### A search over crystals that contain aluminium for a target band gap

Take 10 crystals that contain aluminium. We look for a band gap of 1.0 eV, with a tolerance of 0.2 eV. We calculate one crystal after another with LDA in Quantum ESPRESSO 7.5. First, the known values. Earlier calculations give each candidate's formation energy, as listed here.

| candidate | structure | formation energy (eV/atom) |
|---|---|---|
| LiAl2Ru | Heusler | −0.510 |
| AlGa2InP4 | Cm | −0.381 |
| Al2O3 | R-3c | −3.432 |
| AlCuGe | half-Heusler | 0.067 |
| LaAlGe | I4_1md | −0.755 |
| AlGa3AsPN2 | Cm | −0.413 |
| NbAlO4 | P-4m2 | −3.051 |
| LaYAl2O6 | R32 | −3.717 |
| Ba2LaAl3O9 | P-3m1 | −3.176 |
| Sc2Al3GaN6 | P3m1 | −1.571 |

Earlier results for crystals that contain aluminium show a trend. Those with a higher formation energy mostly have a smaller band gap. We use this to guide the choice. Take AlCuGe first. It gives 0.0 eV. Below target. We go to LiAl2Ru, with its lower formation energy of −0.510 eV/atom, and get 0.0 eV. We fell short. So we pick Sc2Al3GaN6, which has a lower formation energy of −1.571 eV/atom. The result is 0.9 eV. The target of 1.0 eV is met by Sc2Al3GaN6, with 0.9 eV.